Adjusting the biaxial strain in the (001) plane to obtain a chosen Fermi velocity for AlPt3 (Cu3Au type)

The question addressed by these r2SCAN calculations in VASP 6.6.1 is at which biaxial strain in the (001) plane the Fermi velocity of AlPt3 (Cu3Au type) equals 4.01 ×10⁵ m/s, within a tolerance of 0.01 ×10⁵ m/s. Only the settings -1.6, -0.8, 0, +0.8 and +1.6 % were available for the runs.

At 0 %, the first calculation gives a value of 3.98 ×10⁵ m/s. To learn which way the value moves, a second run is made at -1.6 %, since the result so far is too low. This run gives 4.05 ×10⁵ m/s.

A linear estimate from the last two results places the target near -0.69 %, so the next run is at -0.8 %, the closest available setting. It yields 4.01 ×10⁵ m/s. The result lies within the tolerance, and the search is complete after three runs.